Calculations with r2SCAN+rVV10 in the unnamed plane-wave code are used to establish the strain along [001] under uniaxial stress that gives LaTaO4 (P2/c) a transverse strain of 0.18 %, to within 0.03 %. No settings other than -1, -0.5, +0.5 and +1 % are available for runs.

A first calculation is made at +1 %, with the result -0.34 %. The current value being too low, the next setting is taken on the side indicated by the fact that a crystal that is stretched in one direction usually shrinks across it. At -0.5 %, 0.18 % is found. With this result inside the tolerance, the search is complete after two runs.